A target density among crystals that contain scandium

For 14 crystals that contain scandium, the question is which one has a density of 5.6 g/cm³, give or take 0.2 g/cm³. The density of each candidate is calculated in turn with PBE in VASP. Below, each candidate is shown with its mean atomic mass, which is available in advance.

```
candidate,structure,mean atomic mass (u)
Sc7As,Fm-3m,48.70
Sc3B2Sb,P-6m2,46.37
ScAl3F,P4_2/mcm,28.98
Sc3Te,Fm-3m,65.62
ScOs3,I4/mmm,153.91
Lu2Sc3N,P-6m2,83.14
ScTa,Pmma,112.95
Sc2Ta,P-3m1,90.29
ScInTeSe,P-6m2,91.59
Sc3Hf2N,Cmmm,84.31
ScAl2Sb2As,P6/mmm,69.56
Sc3Hf,I4/mmm,78.34
Sc3Hf2N,P6/mmm,84.31
Sc4AlAs,F-43m,46.95
```

Among crystals that contain scandium, a higher mean atomic mass has mostly gone with a higher density in earlier results, and the search uses this as a guide.

Starting with ScTa, the calculation gives 9.1 g/cm³. The result exceeds the target. Moving to a lower mean atomic mass, the next candidate is Lu2Sc3N (83.14 u), which gives 6.3 g/cm³. The last two results, joined by a straight line, point to a mean atomic mass near 75.69 u. Next is Sc3Hf, whose mean atomic mass of 78.34 u is the closest remaining. The result is 5.5 g/cm³. That makes it the crystal sought, and the search stops after three runs.